**A worked search: minimum direct gap across crystals of four elements**

We have 10 crystals of four elements. We want one with a minimum direct gap of 0.672 eV, give or take 0.100 eV. Each candidate is calculated in turn, using r2SCAN in VASP 6.6.1. Earlier calculations give the formation energy of each candidate. They are listed below.

```json
[
  {"candidate": "Hf2InAgO6 (I-42m)", "formation energy (eV/atom)": -2.6551},
  {"candidate": "LaAl2BiO6 (I-42m)", "formation energy (eV/atom)": -2.9853},
  {"candidate": "AlIn2Sb2P (I-4m2)", "formation energy (eV/atom)": -0.2593},
  {"candidate": "Hf2NbIrO8 (Cmm2)", "formation energy (eV/atom)": -2.9086},
  {"candidate": "MgZn2Hg2S5 (Imm2)", "formation energy (eV/atom)": -0.7875},
  {"candidate": "Mg2TiSiO6 (R3)", "formation energy (eV/atom)": -3.1201},
  {"candidate": "Ca2SiSnP4 (I-4)", "formation energy (eV/atom)": -0.6863},
  {"candidate": "Sn2Pb3Te4Se (R3m)", "formation energy (eV/atom)": -0.4411},
  {"candidate": "HfSi2SnO8 (Cmmm)", "formation energy (eV/atom)": -2.7387},
  {"candidate": "LiHf2AlO6 (P4/mmm)", "formation energy (eV/atom)": -2.6063}
]
```

Among crystals of four elements, a higher formation energy mostly goes with a smaller minimum direct gap. This guides our choice. Our first calculation is for Mg2TiSiO6. It gives 3.962 eV. Above the target, so the next candidate should have a higher formation energy. AlIn2Sb2P, at -0.2593 eV/atom, gives 0.607 eV. This crystal is the one we were looking for.